Among 11 crystals that contain sulfur, one with a mean nearest-neighbour distance within 0.03 Å of 2.06 Å is sought. Calculations are performed with PBEsol in SIESTA for a single candidate at a time.

For all candidates, the mean atomic mass is available in advance, as shown below.

| candidate | structure | mean atomic mass (u) |
|---|---|---|
| Sr2SeSO6 | Pm | 38.2 |
| Li3PS4 | I-42m | 22.5 |
| HgPb2SeS2 | P-3m1 | 126.3 |
| LiS | P6_3/mmc | 19.5 |
| LuTiSO6 | P312 | 39.0 |
| AlFeAs2S6 | R3m | 42.5 |
| GaAgSeS | I2_12_12_1 | 72.2 |
| Zn2TeS | P-4m2 | 72.6 |
| Mn3Co3S2O4 | C2/m | 39.1 |
| Zn4Se3S | P-43m | 66.3 |
| Mg4Hg2Te4SeS | C2 | 93.3 |

The choice of candidates is guided by earlier results for crystals that contain sulfur, in which a higher mean atomic mass mostly accompanies a larger mean nearest-neighbour distance.

For Mg4Hg2Te4SeS, the first candidate, the mean nearest-neighbour distance comes out as 2.67 Å. The value is above the target. A lower mean atomic mass is therefore sought, and Sr2SeSO6 (38.2 u) is calculated next, giving 1.85 Å. A linear estimate from the last two results places the target near a mean atomic mass of 52.3 u. The nearest remaining candidate is AlFeAs2S6, with 42.5 u, which yields 2.29 Å. Since the result is too high, the search moves to a lower mean atomic mass. The candidate LuTiSO6, whose mean atomic mass is 39.0 u, gives 1.85 Å. As the result falls short of the target, the next candidate should have a higher mean atomic mass. Mn3Co3S2O4, at 39.1 u, is chosen and yields 2.05 Å. It is thus the crystal that was sought, and the search ends here.